I search 16 crystals of four elements for an effective hole mass of 0.550 mₑ, allowing 0.040 mₑ. One candidate at a time, I compute the effective hole mass with SCAN+rVV10 in VASP. Earlier calculations give the minimum direct gap of each candidate, as listed below.

| candidate | structure | minimum direct gap (eV) |
|---|---|---|
| Zn2SiSnP4 | I-4 | 1.711 |
| Al3CuP2S2 | P-4m2 | 1.503 |
| CuAg2PS4 | I-4 | 1.670 |
| Ga4SbAs2P | P-42m | 0.362 |
| Al3CuAs2Se2 | P-4m2 | 1.331 |
| Cd2HgSeS2 | Imm2 | 0.542 |
| Li2CuPS4 | I-4 | 2.465 |
| LaTaSn2O6 | Fm-3m | 1.496 |
| YInSeS | R3m | 2.426 |
| Mg2TiGeO6 | C2/m | 2.844 |
| LiIn3Sb2Te2 | P-4m2 | 0.383 |
| CuAu2PS4 | I-4 | 0.725 |
| CdSnPb2Se4 | R3m | 0.469 |
| CdAg2SiTe4 | I-42m | 0.486 |
| AlGaPN | Pmc2_1 | 0.639 |
| GaWBiO6 | P312 | 2.001 |

Earlier results for crystals of four elements show that those with a larger minimum direct gap mostly have a larger effective hole mass. I use this to choose the next candidate.

For Mg2TiGeO6, my first candidate, I obtain 1.007 mₑ. The result is above the target. Next I try Zn2SiSnP4, whose minimum direct gap is smaller (1.711 eV), and obtain 0.247 mₑ. A linear estimate from the last two results gives a minimum direct gap of about 2.163 eV. The closest remaining candidate is GaWBiO6 (2.001 eV), which yields 0.558 mₑ. With this I have found the crystal for the target of 0.550 mₑ after three runs.